**How to find the pressure that gives YInN2 (R-3m) a wanted minimum optical phonon frequency**

Our question is simple to state: what pressure brings the minimum optical phonon frequency of YInN2 (R-3m) to 117 cm⁻¹, to within 1 cm⁻¹? Calculations with PBEsol in VASP will tell us. Runs are available at 0, 1.5, 3 and 4.5 GPa and at no other settings.

Starting at 0 GPa, the calculation returns 109 cm⁻¹. The value from the first run, made at the end of the range, is too low. The remaining settings all lie on one side, so 1.5 GPa comes next. It yields 112 cm⁻¹. From a linear estimate through the last two runs we get about 4.0 GPa, so we run at the nearest available setting, 4.5 GPa. It gives 117 cm⁻¹. That result is close enough to 117 cm⁻¹, and we can stop.

To close this part, the following table gathers all the runs in the order they were carried out.

```
pressure (GPa)  min. optical phonon at Γ (cm⁻¹)
0                                           109
1.5                                         112
4.5                                         117
```